Goal: among 9 crystals that contain silicon, find one with a formation energy of −0.516 eV/atom within 0.030 eV/atom. The formation energy is computed with SevenNet-l3i5 in SevenNet 0.13.0 for one candidate after another.

From earlier calculations I already have the mean nearest-neighbour distance of every candidate. They are listed here.

```
candidate           mean nearest-neighbour distance (Å)
HfTiMo2Si8 (Pm)                                   2.510
TiTaNbSi6 (P2)                                    2.564
Au4Si3Ge3 (P-6m2)                                 2.626
Zn2FeSi (Heusler)                                 2.640
TiNbW2Si4 (Pmm2)                                  2.583
LaNbSiGeO8 (I-4m2)                                1.799
NbVWSi6 (P2)                                      2.523
CdSiSb2 (I-42d)                                   2.678
CoNiW2Si2 (R-3m)                                  2.390
```

I picked the candidate using earlier results for crystals that contain silicon, where the formation energy is mostly higher when the mean nearest-neighbour distance is larger.

1. For TiNbW2Si4, the first candidate, I get −0.315 eV/atom.
2. Since the result is above the target, I picked a crystal with a smaller mean nearest-neighbour distance: NbVWSi6, at 2.523 Å. It gives −0.423 eV/atom.
3. From the last two runs, a straight line reaches the target at a mean nearest-neighbour distance of about 2.471 Å. I took HfTiMo2Si8 (2.510 Å), the nearest one left, and got −0.488 eV/atom.

The result meets the target value −0.516 eV/atom, so this is the crystal I was looking for.